The question is at what share of Si replaced by Sn the shear modulus of Si (diamond) equals 40.73 GPa, give or take 2.00 GPa. Each run is a PET-OMAD-S calculation in UPET. Only a fixed set of settings can be run here: 0, 12.5, 62.5, 75 and 100 %.

We start at 100 % and get 18.45 GPa. Too low on the first run, at the edge of the range. Only one direction is left to search. With 62.5 %, the result is 23.91 GPa. That step went the right way but not far enough, so the next run is further on, at 12.5 %. It gives 41.31 GPa. That matches 40.73 GPa within the tolerance, so no more runs are needed.